This entry records the search for a crystal, among 10 crystals of space group Cm, with a volume per atom of 13.306 Å³, within 0.600 Å³. The volume per atom is calculated with PET-OMAD-S in UPET 0.3.1, one candidate at a time. The table below gives the known mean atomic mass for every candidate.

| candidate | mean atomic mass (u) |
|---|---|
| LiGaSeS | 47 |
| GaIn4Sb2P3 | 87 |
| ScAlGaIn3N6 | 48 |
| AlB5As2N4 | 24 |
| YSc3GaN5 | 36 |
| Al3Ga2InAs6 | 65 |
| GePb4C3 | 117 |
| Ge2SnTe3 | 108 |
| ZrTaV4 | 79 |
| Zn4TeSe3 | 78 |

Among crystals of space group Cm, earlier results indicate that a higher mean atomic mass mostly goes with a larger volume per atom. The choice of candidates follows this trend.

The search begins with GePb4C3, for which the calculated volume per atom is 20.132 Å³. Too high, so GaIn4Sb2P3 is tried next, with a lower mean atomic mass of 87 u. Its result is 27.499 Å³. The result for GaIn4Sb2P3 moved away from the target, contrary to the rule of thumb, which shows that the mean atomic mass alone does not decide the outcome. The search continues. With the value too high, AlB5As2N4 is chosen next for its lower mean atomic mass of 24 u. The calculation returns 12.033 Å³. From the last two results, a linear estimate suggests a mean atomic mass of about 29 u. The nearest candidate still available is YSc3GaN5, with a mean atomic mass of 36 u. It returns 11.518 Å³. With YSc3GaN5, the value departs from the target rather than approaching it, so the mean atomic mass cannot be the sole guide. The search is continued. With the value too low, ScAlGaIn3N6 is chosen next for its higher mean atomic mass of 48 u. The calculation returns 13.680 Å³. This crystal therefore meets the target of 13.306 Å³ within the tolerance and is the one sought.